The question here is at which biaxial strain in the (0001) plane the in-plane stress of ZrTe2 (CdI2 type) reaches -1.633 GPa, within 0.200 GPa. Calculations with LDA in SIESTA are used to answer it. Calculations are available only at the following settings: -2, -1, +1 and +2 %.

The first run, at -1 %, gives -0.993 GPa. With the result too high, we can rely on a simple physical fact: more stretching needs more tensile stress. The setting that this suggests next is -2 %, and it gives -2.046 GPa. The search ends without a match. The target of -1.633 GPa lies between the results for -2 % and -1 %, two neighbouring settings, yet neither is close enough. Of the two, -2 % comes nearest, with -2.046 GPa. Interpolating linearly between them places the target at roughly -1.6 %.